# Pressure and the minimum direct gap of SnSe (GeS type)

Calculations with r2SCAN+rVV10 in the unnamed code show at which pressure the minimum direct gap of SnSe (GeS type) comes to 0.99 eV, within 0.01 eV. The available settings are 0, 0.9, 2.1 and 4.5 GPa. No others can be used.

We start at 0 GPa. The result is 1.18 eV.
The search started from an extreme setting. That run gave a value that was too high. All remaining settings therefore lie on one side. The next choice was 0.9 GPa, which gave 1.08 eV.
The last two runs suggest, on a straight line, about 1.71 GPa. So the next run is at 2.1 GPa, the nearest setting. It gives 0.99 eV.
This is within the tolerance, and the search ends.